Which thickness of a hydrogen-capped film with (111) faces puts the band gap of C (diamond) at 3.14 eV, allowing 0.01 eV either way? Runs with r2SCAN+D4 in VASP provide the answer. The atomic positions and cells come from an earlier relaxation with PBEsol. The calculations could be run only at 6.2, 8.2, 10.3 and 12.3 Å.

At 6.2 Å, the first calculation yields 3.31 eV. The first result, from an end of the range, was too high. All remaining settings lie on one side of it. The next choice is 8.2 Å. That run returns 3.23 eV.

That was the right direction, just too short a step. So we push on to 10.3 Å. The result is 3.18 eV. The value moved toward the target but did not reach it. The next run, at 12.3 Å, goes further. It gives 3.14 eV. This result is close enough to the target of 3.14 eV. The search is over after four runs.